**Locating a chosen maximum zone-centre phonon frequency without LO shift within crystals that contain tantalum**

This section describes how I searched 15 crystals that contain tantalum for a maximum zone-centre phonon frequency without LO shift of 345 cm⁻¹ (within 20 cm⁻¹), computing the maximum zone-centre phonon frequency without LO shift for each candidate in turn with PET-MAD-S 1.6 in UPET 0.3.1.

The mean nearest-neighbour distance of each candidate is known from earlier calculations and is listed below.

```
candidate,structure,mean nearest-neighbour distance (Å)
TaNb7N8,Fmm2,2.23
TaMoC2,P4/mmm,2.20
TaVSe5,P-1,2.43
TaRuGe,P4/nmm,2.62
ZrTa3Si2,Pmc2_1,2.60
Ta5NbC3,Cm,2.19
TaWSi2Ge2,C2/m,2.68
Ta4Ge3C,P-43m,2.23
ZrTa5C6,C2/m,2.23
TaVP2,Pmm2,2.45
HfTa2CN2,P3m1,2.21
Hf6Ta,I4/mmm,3.06
TiTaMo2,P2/m,2.73
HfTaC2,P4/mmm,2.27
Sc2TaNbN4,P-6m2,2.20
```

For crystals that contain tantalum, earlier calculations show that the maximum zone-centre phonon frequency without LO shift mostly falls as the mean nearest-neighbour distance rises: a larger mean nearest-neighbour distance usually comes with a lower maximum zone-centre phonon frequency without LO shift. This guided my choice.

The maximum zone-centre phonon frequency without LO shift of Ta4Ge3C, the first candidate, is 552 cm⁻¹.

To bring the result down, I turned to ZrTa3Si2, which has a larger mean nearest-neighbour distance of 2.60 Å. Its result is 382 cm⁻¹.

Linearly, the last two results suggest a mean nearest-neighbour distance of roughly 2.68 Å. The nearest remaining candidate, TaWSi2Ge2 (2.68 Å), gives 333 cm⁻¹.

This crystal is therefore the one I was looking for.